### Finding the share of S replaced by Te at which WS2 (R3m) reaches a given density

Consider WS2 (R3m). Calculations with r2SCAN+rVV10 in the unnamed code are used to find the share of S replaced by Te at which its density equals 8.894 g/cm³, to within 0.060 g/cm³. In this exercise the calculations can be carried out only at the settings 0, 33.3, 66.7, 83.3 and 100 %, so the answer must be chosen from among these values.

A first calculation at 66.7 % yields 8.776 g/cm³. We are below the target and do not yet know the direction to move in, so we calculate at 100 % as well and get 9.382 g/cm³.

The results at 66.7 % and 100 % bracket the target, so we choose 83.3 % between them. This gives 9.081 g/cm³. The settings 66.7 % and 83.3 % are neighbours among those available, and the target of 8.894 g/cm³ lies between their results, yet neither result falls within the tolerance. The closer of the two is 66.7 %, with 8.776 g/cm³. A straight line drawn between the two results would reach the target at about 73 %.